## Searching among films with (100) faces for a wanted ionisation energy

The goal is to find which of 14 films with (100) faces has an ionisation energy of 7.47 eV, within 0.20 eV. The ionisation energy is calculated with PBE in CP2K, one candidate at a time.

Earlier calculations give the band gap for every candidate. We collect them in the following table.

| candidate | crystal structure | film | band gap (eV) |
|---|---|---|---|
| LaZnSbO(100) | P4/nmm | 4.2 Å | 0.56 |
| YSc2Al2N5(100) | C2/m | 13.8 Å | 0.49 |
| CaPbO2(100) | Pmma | 4.9 Å | 2.08 |
| Al3AsP2(100) | Imm2 | 11.8 Å | 1.21 |
| Nb2O5(100) | C2/m | 19.5 Å | 1.33 |
| RbO(100) | Immm | 12.5 Å | 0.81 |
| SiO2(100) | rutile | 8.5 Å | 4.72 |
| Zn3SO2(100) | Imm2 | 3.5 Å | 2.53 |
| NbSi2BiO8(100) | I-4m2 | 3.4 Å | 1.29 |
| AlBiO3(100) | C2/m | 11.8 Å | 2.43 |
| NbVO5(100) | Pmn2_1 | 5.6 Å | 2.13 |
| Sr2MgB2O6(100) | C2/m | 12.0 Å | 3.38 |
| ZrO2(100) | – | 7 Å, O at the surface | 3.52 |
| ZrSe2(100) | Pca2_1 | 13.3 Å | 0.88 |

Earlier results for films with (100) faces show a trend. Those with a larger band gap mostly have a higher ionisation energy. We use this to guide the choice. For the first run, I chose AlBiO3(100). Its calculated ionisation energy is 6.02 eV. The value lies below the target. A crystal with a larger band gap is therefore next. This is Sr2MgB2O6(100), at 3.38 eV. The result is 4.38 eV. Against the rule of thumb, Sr2MgB2O6(100) moved the result away from the target. This shows that the band gap is not all that counts. The search is not finished yet. Since the value is too low, the search moves to a larger band gap. The next candidate is SiO2(100), with 4.72 eV. It gives 8.98 eV. This is too high. The next choice is ZrO2(100), which has a smaller band gap of 3.52 eV. Its result is 7.42 eV. The result lies within the tolerance. This crystal is the answer, found after four runs.